Finding the share of Al replaced by B at which Al6P5N (P31m) reaches a target Poisson's ratio

The question addressed is which share of Al replaced by B gives Al6P5N (P31m) a Poisson's ratio of 0.14 to within 0.01. The answer comes from a series of PET-MAD-S 1.6 calculations in UPET 0.3.1. No runs can be made between the listed settings, which are 0, 33.3, 66.7, 83.3 and 100 %.

The first run, at 0 %, gives 0.26. With the starting setting at the edge of what is available and its result above the target, the search can only proceed in one direction. It moves to 66.7 %, where the calculation returns 0.20. The direction of the last step was right but its size was too small, so 100 % is tried next and gives 0.14. The result is within the tolerance, so the workflow accepts it and stops the search.